The aim is to find which of 12 crystals of space group Pa-3 has an elastic constant C11 of 49.17 GPa, within 10.00 GPa. The elastic constant C11 is calculated with PET-OMat-S+D3(BJ) in UPET 0.3.1, one candidate at a time.

Each candidate's mean nearest-neighbour distance, as obtained in earlier calculations, is given in the table.

<table>
<tr><th>candidate</th><th>mean nearest-neighbour distance (Å)</th></tr>
<tr><td>SrTe2</td><td>2.958</td></tr>
<tr><td>CaTe2</td><td>2.906</td></tr>
<tr><td>BeTe2</td><td>2.664</td></tr>
<tr><td>ScHO2</td><td>1.445</td></tr>
<tr><td>InAs</td><td>2.638</td></tr>
<tr><td>LuHO2</td><td>1.473</td></tr>
<tr><td>AlAs</td><td>2.430</td></tr>
<tr><td>GaAs</td><td>2.441</td></tr>
<tr><td>InHO2</td><td>1.462</td></tr>
<tr><td>AlHO2</td><td>1.381</td></tr>
<tr><td>TlHO2</td><td>1.489</td></tr>
<tr><td>MgTe2</td><td>2.822</td></tr>
</table>

In crystals of space group Pa-3, earlier results link a larger mean nearest-neighbour distance mostly to a lower elastic constant C11. This trend guides which candidate comes next. The first candidate is MgTe2, with an elastic constant C11 of 76.07 GPa. Since the value exceeds the target, SrTe2 follows, with a larger mean nearest-neighbour distance (2.958 Å) and a result of 34.36 GPa. Linear estimation from the last two results suggests a mean nearest-neighbour distance near 2.910 Å. Among the remaining crystals, CaTe2 with 2.906 Å is closest and gives 51.31 GPa. The result meets the target of 49.17 GPa within tolerance, and the search ends with this crystal after three runs.